The question taken up next concerns TeSeO4 (Ima2): which biaxial strain in the (100) plane gives it a minimum direct gap of 4.220 eV, to within 0.020 eV? It is settled by calculations with mTASK in VASP 6.6.1. Before these calculations, all structures were relaxed with r2SCAN. Calculations are available at -4.5, -3, -1.5 and 0 % and at no other settings.

The first run, at −3 %, gives 4.063 eV. Because one result cannot indicate the direction, and this one lies below the target, a second point at −1.5 % is calculated. It comes out at 4.168 eV. The last step went in the right direction but not far enough, so the next run goes further, to 0 %. It gives 4.255 eV. Although the results for the neighbouring settings −1.5 % and 0 % enclose the target of 4.220 eV, both remain outside the tolerance. The best of them is 0 %, which gives 4.255 eV. By linear interpolation the target would be reached at about −0.6 %.